Calculations with PBEsol in the unnamed code were used to determine the pressure at which Sr2TaBiO6 (Pmm2) attains a volume per atom of 15.691 Å³, within 0.070 Å³. Within this study, runs can be made at 0, 2, 4 and 6 GPa and at no other setting.

The first run, at 0 GPa, gives 16.642 Å³.

At this stage the result was too high. It is known that pressure lowers the volume per atom, so 4 GPa was chosen next, giving 15.691 Å³. Since this result is within the tolerance, no further runs were needed. In total, the search took two runs.